**Finding the pressure at which SnPbBiP (R3m) reaches the wanted change in volume per atom**

At which pressure does the change in volume per atom of SnPbBiP (R3m) come to −10.469 %, within 0.500 %? We answer this with PBE calculations in VASP. The available settings are limited to 1, 2, 3 and 4 GPa.

The first result, at 1 GPa, is −3.622 %.

Since the first run, at an extreme setting, came out too high, settings on only one side are left. Next: 2 GPa, giving −7.662 %.

The last two runs, joined by a straight line, point to about 2.7 GPa. The nearest setting available is 3 GPa, which gives −10.595 %.

That lies within tolerance of the target of −10.469 %. The search ends after three runs.